Finding a crystal with a target shear modulus among crystals of space group C2/m

This section identifies a crystal among 12 crystals of space group C2/m whose shear modulus equals 148 GPa within 5 GPa. Each candidate is calculated in turn with PET-OMat-S+D3(BJ) in UPET. Earlier calculations provide the volume per atom of each candidate, listed in the following table.

| candidate | volume per atom (Å³) |
|---|---|
| K2MgMnF6 | 14.1 |
| BiSbTe3 | 33.0 |
| Y2Sc2InN5 | 12.8 |
| Sc9Al2InN12 | 10.9 |
| Sc4InN5 | 11.5 |
| HfSnSeS3 | 23.0 |
| Bi4Se5S | 27.8 |
| ZrSnN2Cl2 | 17.5 |
| K2MgFeF6 | 13.8 |
| InSbS | 28.1 |
| InAgCl4 | 25.1 |
| InTe | 30.5 |

The choice of candidates follows a trend seen in earlier results for crystals of space group C2/m. In these, a larger volume per atom usually comes with a lower shear modulus.

The first candidate is HfSnSeS3, whose shear modulus comes out at 22 GPa. A smaller volume per atom should raise the result, so we calculate Sc9Al2InN12, with 10.9 Å³, and find 148 GPa. The crystal thus meets the target of 148 GPa, and no further candidate is needed.